The aim here is to find the share of Ni replaced by Pt at which the volume per atom of ScNi (CsCl type) reaches 15.628 Å³, to within 0.200 Å³. This was done with calculations using PBEsol in Quantum ESPRESSO. Only a fixed set of settings was available for the calculations, namely 0, 33.3, 66.7 and 100 %, so the answer has to be one of these.

At 33.3 %, the first calculation gives 15.941 Å³.

This is too high. One result is not enough to tell which way to move, so a second run was done at 100 %, and it gives 17.265 Å³.

Going the other way, to 0 %, gives 15.186 Å³.

Although 15.628 Å³ falls between the results for the adjacent settings 0 % and 33.3 %, neither result is within the tolerance, so no suitable setting was found. The best available is 33.3 %, which gives 15.941 Å³. A linear estimate between the two places the target at about 19 %.